# Which of the crystals that contain germanium came closest to the wanted minimum direct gap

In this example we had 12 crystals that contain germanium and wanted to find one with a minimum direct gap of 3.0 eV, within 0.1 eV. We calculated the minimum direct gap with LAK in VASP 6.6.1, one candidate at a time. All structures had been relaxed with PBEsol before we ran the calculations described here. Before starting, we collected the known mean atomic mass of each candidate in a table.

```
candidate	structure	mean atomic mass (u)
GeSn3O8	Cmmm	46.40
W2SiGeO8	Cmm2	49.70
Ca2GeO4	P-3m1	30.97
SiGe5N8	I-4	35.95
HfSiGe2	P3m1	87.96
Rb2Ge2I3Br3	Cm	93.66
HfSi2GeO8	Pm	36.27
MgGeN2	Pna2_1	31.24
ZrSi5Ge5C	Cm	50.57
K2Ge2I3Br3	Cm	84.39
SiGe3	P-4m2	61.49
SiGe2SnO8	P3	35.00
```

We used a trend seen in earlier results for crystals that contain germanium: those with a higher mean atomic mass mostly had a smaller minimum direct gap. This guided which candidate we picked.

The first candidate was Rb2Ge2I3Br3, and its minimum direct gap came out as 0.5 eV.

We were below the target. Following the rule of thumb, we tried ZrSi5Ge5C, whose mean atomic mass of 50.57 u is lower. The result was 0.6 eV.

This was too low, so next we chose a crystal with a lower mean atomic mass: Ca2GeO4, whose mean atomic mass is 30.97 u. It gave 4.4 eV.

We drew a straight line through the last two results. It reached the target at a mean atomic mass of about 38.19 u, so we took HfSi2GeO8, the closest remaining candidate at 36.27 u. It gave 2.8 eV.

From a linear estimate through the last two points, the target lay near a mean atomic mass of 35.61 u. The nearest candidate left was SiGe5N8, with 35.95 u. Its result was 3.0 eV.

Since this matched the target of 3.0 eV closely enough, we had found the crystal we wanted.